The question was what pressure brings the Young's modulus of PbSe (rock salt) to 85.51 GPa, give or take 1.00 GPa. I searched for the answer with PBE in Quantum ESPRESSO. I can't choose the setting freely. The runs can be done at 0, 2, 4, 6 and 8 GPa and at no other values.

Starting at 0 GPa, I got a value of 68.91 GPa. The value from my first run was too low, and that run had used the last setting available in that direction. That left one side only, so I tried 4 GPa and got 81.32 GPa.

A linear estimate from the two latest runs gives about 5.4 GPa. The nearest available setting is 6 GPa, and there the result was 85.13 GPa. This is close enough to 85.51 GPa, and the search ended with that run.

The table below collects the runs described above, in the order in which I made them.

```
pressure (GPa)  Young's modulus (GPa)
0                               68.91
4                               81.32
6                               85.13
```